## Finding a crystal with a specified volume per atom among crystals of space group R-3m

The search is for a crystal among 12 crystals of space group R-3m whose volume per atom is 7.8 Å³ within 0.5 Å³. Calculations with PBE in VASP are done for one candidate at a time.

Values of mean atomic mass are known in advance for all candidates and are shown below.

| candidate | mean atomic mass (u) |
|---|---|
| KZn2 | 57 |
| Zn2CdSe3 | 80 |
| Be3Cd2O3 | 37 |
| GaAlAs2 | 62 |
| Zn3Se2 | 71 |
| La3Hf2O3 | 103 |
| VSn | 85 |
| Mg5O | 23 |
| Al3Si2N3 | 22 |
| Ta2SiO3 | 73 |
| NaV | 37 |
| ZrH5 | 16 |

Since earlier results for crystals of space group R-3m show that a larger volume per atom is mostly found together with a higher mean atomic mass, the candidates were chosen accordingly.

The first candidate is NaV, for which a volume per atom of 19.3 Å³ is obtained.

As the result is above the target, ZrH5 was chosen next for its lower mean atomic mass (16 u). This gives 7.8 Å³.

This crystal meets the tolerance and is the one that was looked for.